Using GPAW at the LDA level, we search for the biaxial strain in its plane at which GeSnSe4 (single layer) attains a band gap of 0.24 eV, to within 0.01 eV. The geometries used here were obtained from earlier relaxations with PBE. No settings other than 0, +0.8, +1.6 and +3.2 % were included in the calculations.

The search begins at +3.2 %, where the value is 0.28 eV. The starting setting lay at the end of the available range and produced a value that was too high. Only settings on one side are thus admissible, and +0.8 %, tested next, gives 0.21 eV. A linear estimate based on the last two runs places the target near +1.83 %. The closest setting available is +1.6 %, which yields 0.24 eV. The result agrees with 0.24 eV to within the tolerance, so the search ends here, after three runs in total.